# Share of Al replaced by Ga as a handle on the electron affinity of AlTe (single layer)

So, for AlTe (single layer), we're looking for the share of Al replaced by Ga where the electron affinity comes out at 3.94 eV, within 0.04 eV. Each run is an r2SCAN calculation in GPAW. Here the choice is fixed in advance: a run is possible at 0, 25, 50, 75 and 100 % and at no other setting.

Starting with 25 %, the result is 3.43 eV. This falls short of the target. One result alone doesn't tell us which way to go, so a second run at 50 % follows and gives 3.53 eV. Still short of the target after that step, so the next run goes further, to 75 %. It gives 3.83 eV. Right direction, but not far enough yet. Next is 100 %, further along, with 3.94 eV. That is within the tolerance, so we stop.